## Which of the crystals that contain zinc meets a target formation energy

Which of 15 crystals that contain zinc has a formation energy of -2.632 eV/atom, within 0.100 eV/atom? The formation energy is calculated with MACE-MPA-0+D3(BJ) in MACE 0.3.16, one candidate at a time.

Each candidate's mean atomic mass is known in advance and listed below.

```
candidate	structure	mean atomic mass (u)
Zn4Si3GeAs8	P-4	63.6
Cs2Zn3TeN2	P6/mmm	77.2
Zn2Be3Cd2S7	R3m	43.4
Zn2BrN	Pnma	56.2
ZnCu2GeTe4	I-4	96.9
Zn2Cd2GeSnO8	Pmm2	48.2
MgZnHgTe3	Cm	112.2
ZnSnAsP	I2_12_12_1	72.5
Sc3Zn2GaO8	R-3m	33.1
Zn2AlGaIn2O8	C2/m	41.8
Zn2CdHgSe2S2	Pm	83.2
ScZnAlO4	R3m	28.8
Mg3Zn2CdSe6	P3m1	65.8
Zn4Cd4Te7S	Cm	102.3
Mg3Zn2Cd3S8	C2/m	49.8
```

The choice draws on earlier results for crystals that contain zinc: there, a higher mean atomic mass usually comes with a higher formation energy.

First calculated is Zn2Cd2GeSnO8: -1.577 eV/atom.

Too high, so the search moves to a lower mean atomic mass and takes ScZnAlO4 (28.8 u), which yields -2.667 eV/atom.

The search ends here. This crystal meets the target of -2.632 eV/atom.